The task is to find, among 11 crystals of space group I-4 that contain selenium, one whose lattice parameter c equals 10.7427 Å within 0.0300 Å. Each candidate is calculated in turn with GPAW 26.7.0 at the LDA level.

The following table gives the mean atomic mass, already known, for every candidate.

```json
[
  {"candidate": "Hg2GeSe4", "mean atomic mass (u)": 113},
  {"candidate": "HfHg2Se4", "mean atomic mass (u)": 128},
  {"candidate": "Ga2CdSe4", "mean atomic mass (u)": 81},
  {"candidate": "Hg2SnSe4", "mean atomic mass (u)": 119},
  {"candidate": "AlCdCuHgSe4", "mean atomic mass (u)": 90},
  {"candidate": "In2CdSe4", "mean atomic mass (u)": 94},
  {"candidate": "ZnAl2Se4", "mean atomic mass (u)": 62},
  {"candidate": "LiIn2AgSe4", "mean atomic mass (u)": 83},
  {"candidate": "BPSe4", "mean atomic mass (u)": 60},
  {"candidate": "AgAuHgSiSe4", "mean atomic mass (u)": 106},
  {"candidate": "Al2CdSe4", "mean atomic mass (u)": 69}
]
```

Among crystals of space group I-4 that contain selenium, those with a higher mean atomic mass have mostly been found to have a larger lattice parameter c as well. The choice is guided accordingly. The first candidate is AlCdCuHgSe4, and its lattice parameter c comes out as 11.3821 Å. The value exceeds the target. Next, Al2CdSe4 is chosen for its lower mean atomic mass (69 u), and 10.6705 Å is obtained. Too low a value calls for a higher mean atomic mass, and Ga2CdSe4, with 81 u, is calculated next, yielding 10.7329 Å. The crystal sought is Ga2CdSe4, with a value of 10.7329 Å.